Finding the biaxial strain in the (111) plane at which YZn (CsCl type) reaches a set volume per atom

Goal: the biaxial strain in the (111) plane at which the volume per atom of YZn (CsCl type) reaches 23.0 Å³, within 0.1 Å³. Calculations use r2SCAN in the unnamed code. Calculations can be done for -2, -1, 0, +1 and +2 % and for no other settings.

Run 1, at 0 %: 22.7 Å³. The result is too low. From physics, stretching a crystal usually gives it more volume. That points to +1 % as the next setting. +1 % gives 23.0 Å³. The value is within the tolerance. The target was 23.0 Å³. Runs made: two runs.